## Crystals of space group P3m1 that contain nitrogen: search by Debye temperature

The goal is a Debye temperature of 333 K, within 10 K, among 10 crystals of space group P3m1 that contain nitrogen. We calculate candidates one by one with PET-OMat-S in UPET 0.3.1.

Earlier calculations give the volume per atom for every candidate, as the following table shows.

| candidate | volume per atom (Å³) |
|---|---|
| InSbAsN | 23.367 |
| WSiN2 | 10.558 |
| Al8P3N5 | 13.813 |
| TaW2CN2 | 10.684 |
| ZrHfTi4N6 | 10.409 |
| CdGePN | 18.759 |
| ZrHfRuN3 | 11.074 |
| Ga8P3N5 | 14.830 |
| Nb4WCN4 | 11.078 |
| In8P3N5 | 19.565 |

For crystals of space group P3m1 that contain nitrogen, earlier results link a larger volume per atom to a lower Debye temperature in most cases, and we pick candidates accordingly. We begin with Nb4WCN4 and obtain a Debye temperature of 673 K. Since the value is too high, we try In8P3N5, which has a larger volume per atom (19.565 Å³). It gives 310 K. A straight line through the last two results puts the target at a volume per atom of about 19.027 Å³. Of the crystals left, CdGePN comes nearest, with 18.759 Å³. It gives 333 K. That makes this crystal the one we want, and we stop here.